We look for a crystal with a volume per atom of 16.10 Å³, allowing 0.20 Å³, among 10 crystals that contain tungsten. One candidate at a time is calculated with RPBE in VASP 6.6.1. For all candidates the mean atomic mass is known beforehand. The table below gives it.

| candidate | structure | mean atomic mass (u) |
|---|---|---|
| TiAlW | P-6m2 | 86.2 |
| VWCN | R3m | 65.2 |
| W7Mo | C2/m | 172.9 |
| ZrHfWN3 | P3m1 | 82.6 |
| AlW3 | Fm-3m | 144.6 |
| Sr2CuWO6 | Fm-3m | 51.9 |
| TiVWGe6 | P2 | 79.8 |
| WO2 | rutile | 71.9 |
| W3Mo | Fm-3m | 161.9 |
| WC | rock salt | 97.9 |

Earlier data on crystals that contain tungsten show a tendency that helps here. Those with a higher mean atomic mass mostly also have a larger volume per atom, and the next candidate is chosen accordingly.

1. We begin with ZrHfWN3. Its volume per atom comes out as 11.45 Å³.
2. The value is too low. A higher mean atomic mass should help, so W3Mo (161.9 u) is next. Its result is 16.08 Å³.

This crystal is the one that was looked for, so the search ends here.